# Share of O replaced by N as a means to set the density of states near the Fermi level of NiAg2O2 (R-3m)

For NiAg2O2 (R-3m), the density of states near the Fermi level is to reach 0.364 states/eV per atom, within 0.005 states/eV per atom. The share of O replaced by N needed for this is found with r2SCAN calculations in VASP. These calculations start from structures relaxed with PBEsol. The calculations cover only the settings 0, 7.14, 12.5 and 25 %.

Starting at 12.5 %, the value is 0.293 states/eV per atom. The result is too low, but one run cannot show which way to move. A second run at 0 % gives 0.362 states/eV per atom. This lies close enough to the target of 0.364 states/eV per atom. The search stops after two runs.